Finding the biaxial strain in the (010) plane at which Mg5ZnO6 (C2/m) reaches a target strain normal to the plane

For Mg5ZnO6 (C2/m), where does the strain normal to the plane hit -0.664 %, to within 0.080 %, as we vary the biaxial strain in the (010) plane? We find out with SevenNet-l3i5 in SevenNet. What we have to work with is a fixed set of settings, namely -1.5, -0.75, +0.75 and +1.5 %.

We start at -1.5 %, which gives 0.875 %. The value so far is too high, and since a crystal that is stretched in a plane usually gets thinner across it, the next setting to try is +0.75 %, which gives -0.415 %. From the last two runs, a straight line suggests about +1.18 %. So +1.5 % is next, being the nearest we have, and it comes out at -0.820 %. Neither neighbouring setting does the job. The result for +0.75 % and the one for +1.5 % bracket the target of -0.664 %, but both are outside the tolerance, so the search stops without a match. The nearer one is +1.5 %, at -0.820 %, and interpolating linearly between them puts the target at about +1.21 %.

Below, the runs we just went through are gathered into a single table, kept in the order they were done.

| strain (%) | normal strain (%) |
|---|---|
| -1.5 | 0.875 |
| 0.75 | -0.415 |
| 1.5 | -0.820 |